**ZnSiN2 (P-6m2): lattice parameter c against pressure**

Target: lattice parameter c of ZnSiN2 (P-6m2) equal to 5.09 Å ± 0.02 Å, varying the pressure. Method: PBE+D3(BJ), run in CP2K. Runs can be performed at 0, 3, 6 and 12 GPa, and at no other setting.

At 0 GPa the calculation yields 5.41 Å. The current result is too high, and pressure usually shortens the lattice parameters. The search therefore moves to 3 GPa. Result: 5.30 Å. A straight line through the two most recent runs puts the target at roughly 8.7 GPa. The next run uses 6 GPa, the closest possible setting, and yields 5.22 Å. Assuming a straight line through the last two results, the target lies near 10.9 GPa. The run is made at the closest available setting, 12 GPa, and gives 5.09 Å. The result, 5.09 Å at 12 GPa, lies within the tolerance. The search ends after four runs.